The aim was to identify, among 11 crystals that contain bismuth, a crystal whose formation energy equals -1.299 eV/atom to within 0.100 eV/atom. Calculations at the MACE-MPA-0 level were run with MACE for one candidate at a time.

From earlier calculations, the following values of volume per atom are available for the candidates.

```
candidate              volume per atom (Å³)
Sc3Ge2BiTe4Se4 (Pmm2)                28.052
Nb2Cd3Bi4 (P-43m)                    31.778
KLiBi2O6 (R32)                       14.199
TlBi2 (P6/mmm)                       32.275
La3Al4BiO12 (Im-3m)                  11.111
SrBiO3 (P2_1/c)                      15.996
Th2BiIO2 (P4mm)                      22.524
AlGa2InBi2As2 (Pm)                   29.855
LaInRh2Bi (I4mm)                     23.487
Ba2BiAsO6 (Fm-3m)                    15.075
LiCuRhBi (F-43m)                     16.314
```

The selection is guided by earlier results for crystals that contain bismuth, in which a larger volume per atom mostly went with a higher formation energy.

1. A first calculation for LiCuRhBi gave -0.118 eV/atom.
2. A result above the target was obtained, so La3Al4BiO12 was selected, having a smaller volume per atom of 11.111 Å³. The calculation gave -3.129 eV/atom.
3. A linear estimate from the last two results indicated a volume per atom of about 14.273 Å³. The nearest remaining candidate, KLiBi2O6 (14.199 Å³), yielded -1.238 eV/atom.

This crystal is therefore the one that was sought, and the search is ended.